# Identifying, among crystals that contain niobium, a crystal with a given density

Which of 11 crystals that contain niobium comes to a density of 9.44 g/cm³, within 0.10 g/cm³, was determined through successive rSCAN calculations in GPAW, one candidate per run.

The table below gives the known mean atomic mass of every candidate.

| candidate | structure | mean atomic mass (u) |
|---|---|---|
| NbP | WC type | 62 |
| NbMo | CsCl type | 94 |
| NbCu3Te4 | P-43m | 99 |
| Nb3Ga | Pm-3n | 87 |
| NbIrRu2 | Heusler | 122 |
| KNbS3 | R3m | 46 |
| Nb6AlGa | Pm-3 | 82 |
| NbAs | WC type | 84 |
| NbS | NiAs type | 62 |
| Nb3Al | Pm-3n | 76 |
| TiNbW2O8 | Pmmm | 53 |

The choice was guided by earlier results for crystals that contain niobium, in which a higher mean atomic mass usually accompanied a higher density. The search begins with Nb6AlGa, which gives 7.90 g/cm³. The value being too low, the search turns to NbMo, which has a higher mean atomic mass (94 u). Its calculated value is 9.44 g/cm³. Its result meets the target of 9.44 g/cm³ within the tolerance, which identifies it as the crystal sought.